At which share of Zr replaced by Ti does the volume per atom of Zr2N2O (I4/mmm) come to 16.370 Å³, within 0.200 Å³? We answer this with MACE-MPA-0 calculations in MACE 0.3.16. Calculations are available only at 0, 25, 50, 75 and 100 %.

We begin at 25 %, which gives 17.222 Å³.

The result lies above the target. To establish the direction, a second run at 75 % is needed, and it gives 15.353 Å³.

A straight line through the two most recent points meets the target near 48 %. The run at 50 %, the nearest possible setting, yields 16.305 Å³.

The target of 16.370 Å³ is thus met within the tolerance, and the search stops here.